We look for a crystal with a mean nearest-neighbour distance of 2.1255 Å, within 0.0400 Å, among 11 crystals of space group Pm-3m. Each candidate is calculated separately with r2SCAN, using GPAW.

The mean atomic mass is already known for each candidate and is listed in the following table.

| candidate | mean atomic mass (u) |
|---|---|
| YB6 | 22 |
| Al4AsN3 | 28 |
| SiBi7 | 186 |
| Sc4As3P | 54 |
| Hf3TaC4 | 96 |
| Pb4TeSe3 | 149 |
| Cu3AgBr4 | 77 |
| YRh3C | 82 |
| Mg3CuO4 | 25 |
| ZrRu3C | 81 |
| Ti3AlSi | 40 |

The search is guided by a trend seen in earlier results for crystals of space group Pm-3m, where a higher mean atomic mass mostly comes with a larger mean nearest-neighbour distance. The first calculation, for Al4AsN3, yields a mean nearest-neighbour distance of 2.2222 Å. To bring the value down toward the target, we move to a lower mean atomic mass with YB6, whose mean atomic mass is 22 u. Its result is 1.8227 Å. To raise the value toward the target, we move to a higher mean atomic mass with Mg3CuO4, whose mean atomic mass is 25 u. Its result is 2.1033 Å. That value is close enough to the target of 2.1255 Å, so this crystal is the one sought.